## A search through crystals that contain sodium for a wanted value of Young's modulus

Calculations with PBE in VASP, one candidate at a time, are used to find which of 11 crystals that contain sodium has a Young's modulus of 20.29 GPa, within 3.00 GPa. Before the search, we gather the mean nearest-neighbour distance of each candidate from earlier calculations into a table.

| candidate | structure | mean nearest-neighbour distance (Å) |
|---|---|---|
| NaZr2BiO6 | C2/m | 2.072 |
| NaLaSbI | P4/mmm | 3.242 |
| NaLiN2O6 | R-3 | 1.476 |
| K3NaSe2 | P-4m2 | 3.254 |
| NaLi4Ag3Se4 | P-43m | 2.720 |
| NaTiAgWO6 | R3 | 1.975 |
| RbNaTa2O6 | P4/mmm | 2.166 |
| Na6CdCl8 | Fm-3m | 2.767 |
| Na6BiSbO8 | P2 | 2.165 |
| Na2NiF6 | Fm-3m | 2.005 |
| Na2AgSb | Cmcm | 2.963 |

For crystals that contain sodium, earlier results suggest that the Young's modulus tends to be lower when the mean nearest-neighbour distance is larger. We let this guide the search.

For the first candidate, RbNaTa2O6, we obtain a Young's modulus of 266.42 GPa. We are above the target, so we move to NaLaSbI, with a larger mean nearest-neighbour distance of 3.242 Å. Its result is 46.68 GPa. Since the value is too high, we look for a larger mean nearest-neighbour distance. K3NaSe2, at 3.254 Å, gives 13.78 GPa. At this point the search stops without a match. From the results so far and the rule that guided the search, the crystal we want should have a mean nearest-neighbour distance between 3.242 Å and 3.254 Å, yet none of the untried candidates falls in that range. The closest result came from K3NaSe2, with 13.78 GPa.